**A search among crystals of space group P-43m for a given elastic constant C11**

The search covers 10 crystals of space group P-43m, with a target elastic constant C11 of 68.4 GPa and a tolerance of 8.0 GPa. The elastic constant C11 of one candidate at a time is calculated with PET-MAD-S 1.6 in UPET 0.3.1. Values of mean nearest-neighbour distance for all candidates are available from previous calculations:

```
candidate  mean nearest-neighbour distance (Å)
Si7Sn                                     2.40
Ta3SiGe4                                  2.46
Zn4SeS3                                   2.36
Y4Sb2Te3                                  3.02
Ge5C3                                     2.08
Cd4SeS3                                   2.56
InB3N4                                    1.71
Hg4SeS3                                   2.59
Ga4SbAs3                                  2.50
Al4PN3                                    1.99
```

The choice of candidates follows a trend seen in earlier results for crystals of space group P-43m, where a larger mean nearest-neighbour distance mostly goes with a lower elastic constant C11.

First, InB3N4 is calculated. Its elastic constant C11 is 466.4 GPa. This is above the target, so the next candidate has a larger mean nearest-neighbour distance: Y4Sb2Te3, with a mean nearest-neighbour distance of 3.02 Å. It gives 27.2 GPa. With the result too low, the search turns to a smaller mean nearest-neighbour distance. Hg4SeS3, with 2.59 Å, gives 59.9 GPa. This is below the target, so the next candidate has a smaller mean nearest-neighbour distance: Cd4SeS3, with a mean nearest-neighbour distance of 2.56 Å. It gives 67.8 GPa. This crystal therefore meets the criterion, and the search stops after four runs.